Finding the pressure at which Li2CN2 (I4/mmm) reaches a given elastic constant C33

The task is to determine at which pressure the elastic constant C33 of Li2CN2 (I4/mmm) comes to 193.2 GPa within 4.0 GPa. Each run is a PBEsol calculation in Quantum ESPRESSO. Runs are available only at 0, 3, 6 and 9 GPa, and no intermediate settings may be used.

At 0 GPa, the starting point, the result is 139.6 GPa. The value from the first run, made at an extreme setting, is too low. Because no setting lies further out on that side, the search must turn toward the others, and the next run, with 6 GPa, gives 195.0 GPa. The result lies within the tolerance, and the search for 193.2 GPa is complete after two runs.